**Locating a chosen formation energy among crystals that contain hafnium**

The search concerns 8 crystals that contain hafnium, and the goal is a formation energy of -3.243 eV/atom, within 0.100 eV/atom. With PBE in Quantum ESPRESSO, the candidates are calculated one at a time. The table that follows lists the mean nearest-neighbour distance of each candidate, taken from earlier calculations.

| candidate | structure | mean nearest-neighbour distance (Å) |
|---|---|---|
| CaHfTiPbO6 | P-42c | 2.114 |
| Hf6W6BiSb3 | R3 | 2.739 |
| HfTiN2 | P-6m2 | 2.192 |
| CsRbHfCl6 | F-43m | 2.751 |
| Hf6AlSiC4 | P-6m2 | 2.375 |
| HfO2 | P3_121 | 1.955 |
| Sr2HfTiO6 | P4mm | 2.097 |
| Hf2CoPt2Si4 | Imm2 | 2.454 |

Earlier results for crystals that contain hafnium show that those with a larger mean nearest-neighbour distance mostly have a higher formation energy. This trend guides the choice of candidates.

We begin with HfTiN2, which gives -1.627 eV/atom. This is too high, so a crystal with a smaller mean nearest-neighbour distance comes next: HfO2, with 1.955 Å. It gives -3.257 eV/atom. With this result inside the tolerance, the search among the crystals stops here.